## Searching over the biaxial strain in its plane for a wanted electron affinity of Bi3SbTe6 (single layer)

Which biaxial strain in its plane gives Bi3SbTe6 (single layer) an electron affinity of 4.485 eV? A result within 0.020 eV counts as a hit. Runs are made with LDA in GPAW 26.7.0. The structures used here come from an earlier relaxation with PBEsol. Settings in between cannot be run. The allowed settings are 0, +0.5, +1 and +2 %.

A first run at 0 % gives 4.392 eV. The first run sits at one end of the available settings. Its value is too low. Settings on one side remain to be tried. Next comes +0.5 %, with a result of 4.473 eV. The tolerance is met. The search took two runs in total.